## Finding a crystal with a given maximum zone-centre phonon frequency without LO shift among crystals of space group F-43m

The question here is which of 13 crystals of space group F-43m has a maximum zone-centre phonon frequency without LO shift of 318 cm⁻¹, within 20 cm⁻¹. The maximum zone-centre phonon frequency without LO shift is calculated with PET-OMat-S in UPET 0.3.1, one candidate at a time. The following table lists the known mean atomic mass of each candidate.

```
candidate   mean atomic mass (u)
KNbCdWO6                    52.4
ZnCr4CoO8                   32.9
BaNbPt4                    168.4
ZrHfAlPt                   122.9
KEuHfMoO6                   56.1
RbKNaInCl6                  47.5
Cu2AgSb                     89.2
ZnNiAuPt                   129.0
ZnFeCoSi                    52.1
SrZrTiFeO6                  37.9
LaMgAlAu                    96.8
Mn4AlCuSe8                  67.3
LaCeCu4                     88.9
```

For crystals of space group F-43m, earlier results suggest that a higher mean atomic mass usually comes with a lower maximum zone-centre phonon frequency without LO shift, and the search follows this.

The search begins with Cu2AgSb, and the result is 122 cm⁻¹. Too low. Moving to a lower mean atomic mass, the search takes KEuHfMoO6, at 56.1 u, which returns 728 cm⁻¹. The last two results, joined by a straight line, suggest a mean atomic mass of about 78.5 u. Among those left, LaCeCu4 (88.9 u) is closest. The result is 176 cm⁻¹. Drawing a straight line through the last two results, we expect the target near a mean atomic mass of 80.5 u. Mn4AlCuSe8, with 67.3 u, is the nearest remaining candidate and gives 321 cm⁻¹. This crystal is the one the search was for. It took four runs to find it.